In this part I wanted to find out at which pressure the lattice parameter a of AlCdS2Cl (P2/m) reaches 4.262 Å, within 0.010 Å. To answer this I ran calculations with SevenNet-l3i5 in SevenNet 0.13.0. Runs were possible only at 0, 1.5, 3 and 4.5 GPa, so I had to choose from these values.

The first calculation was at 0 GPa, and the result was 4.424 Å. The value so far was too high. Since pressure usually shortens the lattice parameters, I moved to 1.5 GPa, which gave 4.334 Å.

Using the last two runs for a linear estimate, I expected the target at roughly 2.7 GPa. At 3 GPa, the closest setting I had, the result was 4.255 Å. Because this result is within the tolerance of the target, I did not need any further runs.